The task is to identify which of 10 crystals of space group I4/m that contain oxygen has a degree of spin polarisation near the Fermi level of 98.64 %, within 3.00 %. The degree of spin polarisation near the Fermi level is calculated for one candidate at a time with PBEsol in Quantum ESPRESSO. The candidates and their volume per atom, as obtained in earlier calculations, are listed in the table below.

| candidate | volume per atom (Å³) |
|---|---|
| Ca2LiRuO6 | 10.843 |
| Li4ReO4 | 9.719 |
| Sr2LiRuO6 | 11.684 |
| La2InRuO6 | 12.919 |
| RuSnPb2O6 | 12.870 |
| Sr2NbRuO6 | 12.344 |
| Sr2MgReO6 | 12.136 |
| Sr2RuSnO6 | 12.633 |
| Sr2NiReO6 | 11.969 |
| La2AlRuO6 | 11.407 |

Previous results for crystals of space group I4/m that contain oxygen suggest that a larger volume per atom is mostly accompanied by a higher degree of spin polarisation near the Fermi level. The next candidate is chosen on this basis.

The search begins with Sr2NbRuO6. Its degree of spin polarisation near the Fermi level is calculated as 74.78 %.

The result lies below the target, so La2InRuO6 is taken next because of its larger volume per atom of 12.919 Å³. It gives 98.34 %.

This is the crystal in question, and no further candidates are examined.